### Finding the pressure at which Zr2HfGeO8 (P-4m2) reaches a target volume per atom

At which pressure does the volume per atom of Zr2HfGeO8 (P-4m2) reach 11.3 Å³, within 0.1 Å³? This question is answered by calculations with PBE in VASP 6.6.1. Runs are available at 0, 2.5, 5 and 10 GPa and at no other settings.

At 5 GPa, the calculation yields 10.9 Å³. It is known that pressure lowers the volume per atom. With the present value too low, the search therefore continues with 2.5 GPa, and the result is 11.1 Å³. According to a straight line through the last two points, the target lies at roughly 0.0 GPa. At 0 GPa, the nearest available setting, the value is 11.3 Å³. This agrees with the target of 11.3 Å³ within the tolerance, which concludes the search after three runs.